Isotropic strain as a handle on the band gap of BeS (zinc blende)

For BeS (zinc blende), the task is to tune the isotropic strain until the band gap is 3.45 eV to within 0.01 eV. The calculations were done with r2SCAN in the unnamed plane-wave code. Keep in mind that runs are only possible at -3, -2.5, -2, -1.5, -1, -0.5 and 0 %, so the answer has to be one of those settings.

The first run, at -1.5 %, gives 3.48 eV. The value is above the target, but a single run doesn't show the direction. A second run at -0.5 % gives 3.56 eV. From the last two runs, a linear estimate gives about -1.87 %. The next run is at -2 %, the closest setting available, and it gives 3.45 eV. Good enough, as it's inside the tolerance, and the search ends there.

Below is the full list of runs, in the same order as they were carried out.

\begin{tabular}{lr}
\hline
strain (\%) & band gap (eV) \\
\hline
-1.5 & 3.48 \\
-0.5 & 3.56 \\
-2 & 3.45 \\
\hline
\end{tabular}